From a set of 11 crystals of space group I-4m2 that contain oxygen, a crystal with a Debye temperature of 701.44 K, allowing a deviation of 10.00 K, is to be found. Each candidate is calculated individually in VASP 6.6.1 at the PBEsol level. The following table lists the volume per atom of every candidate, as known from earlier calculations.

| candidate | volume per atom (Å³) |
|---|---|
| NbVBi2O8 | 14.91 |
| HfGe2SnO8 | 11.53 |
| Y2VAsO8 | 13.13 |
| Zr2SiGeO8 | 11.34 |
| ThHfSi2O8 | 12.02 |
| NbMnO4 | 11.90 |
| Lu2VPO8 | 12.10 |
| YScP2O8 | 11.19 |
| LuNbSi2O8 | 10.73 |
| TiSi2SnO8 | 10.19 |
| Ti2SiGeO8 | 10.08 |

The choice of candidates is guided by earlier results for crystals of space group I-4m2 that contain oxygen, in which a larger volume per atom mostly goes with a lower Debye temperature.

1. As the first candidate, NbVBi2O8 is calculated, and its Debye temperature comes out as 315.05 K.
2. A smaller volume per atom is sought in the next candidate because the last result lies below the target. This leads to TiSi2SnO8, with 10.19 Å³, which gives 692.93 K.

This crystal is therefore accepted as the one looked for, and the search is concluded.